Here 13 crystals that contain titanium are searched for a formation energy of -3.2373 eV/atom, within 0.1000 eV/atom. r2SCAN runs in the unnamed plane-wave code take them one after another. The mean atomic mass is already known for every candidate:

| candidate | mean atomic mass (u) |
|---|---|
| TiV7O16 (P1) | 27.5 |
| Ti2AlRu (P3m1) | 55.9 |
| TiTaNbRu3 (Pmm2) | 104.2 |
| Ti3CdC (Pm-3m) | 53.6 |
| Ti3NbSi8 (Cm) | 38.4 |
| TiAu4 (I4/m) | 167.1 |
| Ca2TiSnO6 (Pmm2) | 34.3 |
| TiO2 (Pnma) | 26.6 |
| TiMo3 (Fm-3m) | 83.9 |
| LaTiAlPbO6 (F-43m) | 51.7 |
| Ti2AlN (R3m) | 34.2 |
| HfTi2MoO8 (Cmmm) | 41.5 |
| Ti3Mo3P4C2 (P-3m1) | 48.3 |

Earlier results for crystals that contain titanium show that a higher mean atomic mass mostly goes with a higher formation energy. This guides the choice.

The first candidate is Ti3NbSi8. Its formation energy comes out as -0.5164 eV/atom. Too high. A crystal with a lower mean atomic mass comes next: TiO2, at 26.6 u. It gives -3.2648 eV/atom. This is the crystal that was looked for.